The minimum direct gap across crystals that contain magnesium and the search for a desired value

Which of 14 crystals that contain magnesium attains a minimum direct gap of 4.619 eV, within a tolerance of 0.200 eV? Candidates are calculated in turn, at the r2SCAN+rVV10 level in VASP 6.6.1. The geometries used here are those obtained from an earlier relaxation with r2SCAN.

The table below gives the mean atomic mass of each candidate, which is known in advance.

```
candidate	mean atomic mass (u)
MgCN2 (R-3m)	16
MgHg2Te3 (I-4m2)	135
Mg2SeS (P4/mmm)	40
Mg2ZnO3 (P-6m2)	27
MgCdSiGeO6 (R3)	33
MgCd2C3N6 (C2/m)	31
Mg3Sb2 (Pn-3m)	63
Mg2Cd3O5 (Imm2)	47
MgO2 (Pa-3)	19
MgGeP2 (Pna2_1)	40
Mg4PbTe4Se (R3m)	89
Mg6ZnO7 (I4/mmm)	23
MgCdPb2O4 (Pm)	77
MgTe (wurtzite)	76
```

Which candidate to try is decided with reference to crystals that contain magnesium, for which earlier work shows that a higher mean atomic mass is mostly accompanied by a smaller minimum direct gap.

1. For Mg3Sb2, the first crystal calculated, the minimum direct gap is 0.800 eV.
2. As the result falls short of the target, the next candidate should have a lower mean atomic mass. MgCN2, with 16 u, yields 5.131 eV.
3. A linear estimate places the target at a mean atomic mass of about 22 u, and the remaining candidate nearest to it is Mg6ZnO7, whose mean atomic mass is 23 u. Its result is 4.551 eV.

This is the crystal that was looked for, and no further candidates need be examined.